## The mean nearest-neighbour distance of TaPb2BiO6 (Amm2) as a function of biaxial strain in the (001) plane

To pin down the biaxial strain in the (001) plane at which TaPb2BiO6 (Amm2) had a mean nearest-neighbour distance of 2.0865 Å, within 0.0006 Å, a series of MACE-MPA-0 runs was made in MACE. Only a fixed set of settings was available for the simulations: -1, -0.5, 0, +0.5 and +1 %.

The first run, at +0.5 %, gave 2.0884 Å.

With the current value too high, the search drew on a basic fact: stretching a crystal usually moves its atoms apart. Following it, the next run was made at 0 % and gave 2.0854 Å. Neither of the two neighbouring settings, 0 % and +0.5 %, gave a result within the tolerance, even though 2.0865 Å lay between their values. The best of them was 0 %, with 2.0854 Å. A straight line between the two results met the target at roughly +0.18 %.